Here's the question. At what pressure does the volume per atom of Ba3SiO (Pm-3m) reach 26.94 Å³, within 0.30 Å³? We answer it with PBEsol calculations in the unnamed plane-wave code. The choices are -2, -1, 0, 5, 7.5 and 10 GPa. Those are the only settings we can run.

The first run is at 0 GPa, and it gives 29.60 Å³. So far the value is too high. We know that pressure lowers the volume per atom. So the next setting is 10 GPa. It gives 25.15 Å³.

The straight line through the last two results reaches the target near 6.0 GPa. So next is 5 GPa, the closest we have. That gives 26.95 Å³. This one is within the tolerance. So we are finished. It took three runs.